### Picking one of the films with (110) faces by its ionisation energy

Which of 13 films with (110) faces has an ionisation energy of 4.535 eV, within 0.080 eV? We calculate the ionisation energy with PBE in the unnamed code, one candidate at a time. Earlier calculations give the mean nearest-neighbour distance of each candidate. Here they are.

```
candidate       crystal structure                    film  mean nearest-neighbour distance (Å)
SiO2(110)                  rutile                   6.0 Å                               1.7082
In5Sb3P2(110)                   –  12 Å, P at the surface                               2.7219
BAs(110)              zinc blende                  11.9 Å                               2.0539
SnSe2(110)                  I-42d                   8.9 Å                               2.4977
ZnCdSb4(110)                 F222                   4.6 Å                               2.7754
In2SbP(110)                     –  8 Å, Sb at the surface                               2.6049
Ba2ZnMoO6(110)              Fm-3m                  11.6 Å                               2.0994
B7P5N2(110)                     –  11 Å, N at the surface                               1.8039
YPtSb(110)           half-Heusler                   4.6 Å                               2.6987
AlAgSe2(110)                I-42d                   8.5 Å                               2.4340
MgSiP2(110)                 I-42d                  12.2 Å                               2.3060
InAs(110)             zinc blende                   4.4 Å                               2.6219
MgO(110)                rock salt                  10.4 Å                               2.0662
```

We can lean on earlier results for films with (110) faces. In those, crystals with a larger mean nearest-neighbour distance mostly had a lower ionisation energy. The choice follows this trend.

Our first calculation is for SnSe2(110). It gives 6.116 eV. The result is too high. We move to a larger mean nearest-neighbour distance and take ZnCdSb4(110) (2.7754 Å). It gives 4.104 eV. Draw a straight line through the last two results. It reaches the target near a mean nearest-neighbour distance of 2.7159 Å. The closest remaining candidate is In5Sb3P2(110) (2.7219 Å), and it gives 4.747 eV. So far the results point to a window. The wanted crystal should have its mean nearest-neighbour distance between 2.7219 Å and 2.7754 Å. That follows from the data and from the rule we searched by. But no untried candidate sits in that window, so the search closes empty. Closest so far: In5Sb3P2(110), with 4.747 eV.